La2ScAlO6 (P4/mmm): setting the lattice parameter c by pressure

Sought here is the pressure that gives La2ScAlO6 (P4/mmm) a lattice parameter c of 7.7883 Å within 0.0040 Å. The values come from PBE in VASP. Runs are possible only at 0, 1.5, 3 and 6 GPa.

With 0 GPa as the starting point, the value is 7.8073 Å. So far the result is too high. Because pressure usually shortens the lattice parameters, the search turns to 3 GPa. The run there gives 7.7648 Å. Following a straight line through the last two runs leads to about 1.3 GPa. At 1.5 GPa, nearest to that, the result is 7.7857 Å. This falls within the tolerance, so the search for 7.7883 Å ends with three runs.